**Finding a crystal with a required work function among films that contain titanium**

In this example we ask which of 10 films that contain titanium has a work function of 4.666 eV, within 0.060 eV. The work function is calculated for one candidate at a time, using PBE in Quantum ESPRESSO.

For each candidate, the mean nearest-neighbour distance is known from earlier calculations and is shown below.

```
candidate       crystal structure                     film  mean nearest-neighbour distance (Å)
TiTaRu2(110)                    –   9 Å, Ta at the surface                                 2.62
HfTiC2(001)                     –   9 Å, Hf at the surface                                 2.15
ZrTiN2(100)                  C2/m                   20.0 Å                                 2.15
Ti2BrN(11-20)               P-6m2                    7.7 Å                                 2.20
Ti3CN2(001)                  Immm                   18.2 Å                                 2.10
TiN(001)                rock salt                   17.0 Å                                 2.09
TiAlNi2(110)              Heusler                    6.3 Å                                 2.47
Ti4Ag(10-10)                    –  13 Å, Ag at the surface                                 2.84
Hf3TiC2N2(110)               P4mm                    4.5 Å                                 2.15
Zr2Ti3N5(110)                   –   8 Å, Zr at the surface                                 2.10
```

For films that contain titanium, earlier results suggest a simple rule: where the mean nearest-neighbour distance is larger, the work function is mostly larger as well. We let this rule guide the search.

A first calculation is made for TiAlNi2(110). The result is 4.168 eV. Because this is too low, the next run is for TiTaRu2(110), a crystal with a larger mean nearest-neighbour distance (2.62 Å). It yields 4.687 eV. This is the crystal we were looking for, and the search ends here after two runs.